We search 10 crystals of the CdI2 type for a phonon-limited resistivity at 300 K of 42 μΩ cm, allowing 1 μΩ cm. The candidates are calculated one after another with r2SCAN, using the unnamed code. Earlier calculations give the Fermi velocity of each candidate, as listed in the table below.

| candidate | mean Fermi velocity (×10⁵ m/s) |
|---|---|
| Hf2N | 3.38 |
| TaMo2 | 7.36 |
| RhRu2 | 5.61 |
| Hf2C | 3.58 |
| Cu2Ir | 4.31 |
| Cu2Rh | 3.77 |
| Nb2Si | 5.62 |
| TiMo2 | 4.07 |
| Ta2Si | 4.94 |
| CuPt2 | 4.90 |

Among crystals of the CdI2 type, a higher Fermi velocity mostly goes with a lower phonon-limited resistivity at 300 K, according to earlier results. We use this to choose the next candidate.

First, Cu2Ir is calculated. The result is 10 μΩ cm. To bring the value up, we pick a crystal whose Fermi velocity is lower: Hf2C, at 3.58 ×10⁵ m/s. The result is 26 μΩ cm. The value falls short of the target, which points to a crystal with a lower Fermi velocity. Hf2N has 3.38 ×10⁵ m/s, and its calculation gives 42 μΩ cm. The search is therefore complete after three runs, and this crystal is the answer.